# Pressure as a control on the lattice parameter a of NbN (rock salt)

The task was to find the pressure that brought the lattice parameter a of NbN (rock salt) to 4.4062 Å, within 0.0020 Å. Calculations were done with PET-OMat-S in UPET. The available runs covered 0, 2.5, 5, 7.5 and 10 GPa and no other settings.

A first run at 0 GPa gave 4.4551 Å.

So far the value had been too high. As pressure usually shortens the lattice parameters, the search continued at 5 GPa, where the result was 4.4287 Å.

A linear estimate from the last two runs put the target near 9.3 GPa, so we ran at 10 GPa, the closest setting available. It gave 4.4055 Å.

It was within the tolerance, so the search stopped there.